### Screening crystals that contain barium by minimum direct gap

Which of 12 crystals that contain barium has a minimum direct gap of 1.0 eV, within 0.2 eV? We calculate the minimum direct gap candidate by candidate with HSE06 in the unnamed plane-wave code.

Each candidate comes with a known mean atomic mass, as listed here:

```
candidate            mean atomic mass (u)
Ba2ScTaO6 (Fm-3m)                    59.7
Ba2LaTaO6 (R-3)                      69.1
Ba2GaIn3O8 (P3)                      58.3
BaSrO2 (P4/mmm)                      64.2
BaTiO3 (R-3)                         46.6
BaW2O6 (C2/m)                        66.8
Ba2HfSe2S2 (I4/mmm)                  96.5
BaW2S6 (C2/m)                        77.5
BaW2Se6 (C2/m)                      108.8
BaMgF4 (Cmc2_1)                      39.6
Ba2LaNbO6 (C2/m)                     60.2
Ba2SrS3 (Immm)                       76.4
```

Among crystals that contain barium, a higher mean atomic mass has mostly gone together with a smaller minimum direct gap in earlier results, and the search makes use of this. For Ba2LaTaO6, the first candidate, we obtain a minimum direct gap of 5.3 eV. Since the result is too high, we go to a higher mean atomic mass: BaW2Se6, at 108.8 u, gives 1.0 eV. The result lies within the tolerance. We take this crystal as the answer and end the search.